Locating a prescribed transverse speed of sound within crystals of three elements

We seek, among 9 crystals of three elements, a crystal whose transverse speed of sound is 4.46 km/s, to within 0.10 km/s. Candidates are calculated one after another with PET-MAD-S 1.6 in UPET.

The following table gives the mean nearest-neighbour distance of the candidates. The values come from earlier calculations.

\begin{tabular}{lrr}
\hline
candidate & structure & mean nearest-neighbour distance (Å) \\
\hline
Zr2HfN3 & P2\_1/m & 2.26 \\
SnPb4Te5 & I4/mmm & 3.24 \\
In2SbAs & R3m & 2.69 \\
TiNb2Si2 & P4/mbm & 2.52 \\
CaSi6N8 & Imm2 & 1.76 \\
YGaN2 & P4/mmm & 2.32 \\
Li4Br3Cl & Pm-3m & 2.69 \\
GaInSb2 & R-3m & 2.92 \\
TaSiC2 & R-3m & 2.10 \\
\hline
\end{tabular}

Among crystals of three elements, a larger mean nearest-neighbour distance has in earlier results mostly gone together with a lower transverse speed of sound. The search draws on this tendency.

The search starts with SnPb4Te5. The result is 1.63 km/s. The value lies below the target. A smaller mean nearest-neighbour distance is called for, and YGaN2, at 2.32 Å, gives 4.40 km/s. This value is close enough to the target of 4.46 km/s. The search among the crystals ends here.